For TaNbP2 (Pmm2), the strain along [010] under uniaxial stress is varied until the density equals 9.06 g/cm³ within 0.01 g/cm³. Each run is a PBEsol calculation in VASP 6.6.1. The accessible settings are limited to -2, -1, 0, +1 and +2 %.

A first calculation at 0 % returns 9.00 g/cm³.
Status: too low. Because stretching a crystal usually lowers its density, the search moves to −1 %, which yields 9.03 g/cm³.
From a straight line through the two latest results, the target falls at roughly −2.0 %. The closest available setting is −2 %. It yields 9.06 g/cm³.
This satisfies the tolerance, so no further runs are needed. Total: three runs.